## Finding the strain along [100] under uniaxial stress that gives NaCd (Pmmn) a prescribed density

For NaCd (Pmmn), the density depends on the strain along [100] under uniaxial stress. The aim is to find the setting that gives 4.601 g/cm³ within a tolerance of 0.006 g/cm³, and PBEsol calculations in VASP 6.6.1 are used for this. The settings at which a calculation may be performed are restricted to -2.4, -1.2, 0, +1.2 and +2.4 %.

First, the calculation is carried out at -1.2 %. The result is 4.704 g/cm³. The next setting is fixed by the observation that stretching a crystal usually lowers its density. As the present value is too high, the run is made at +1.2 %. It gives 4.628 g/cm³. A straight line through the last two runs reaches the target at about +2.1 %. The nearest available setting is +2.4 %, which gives 4.600 g/cm³. Since this lies within the tolerance, no further run is needed.

All runs described above are listed below in the order in which they were carried out.

| strain (%) | density (g/cm³) |
|---|---|
| -1.2 | 4.704 |
| 1.2 | 4.628 |
| 2.4 | 4.600 |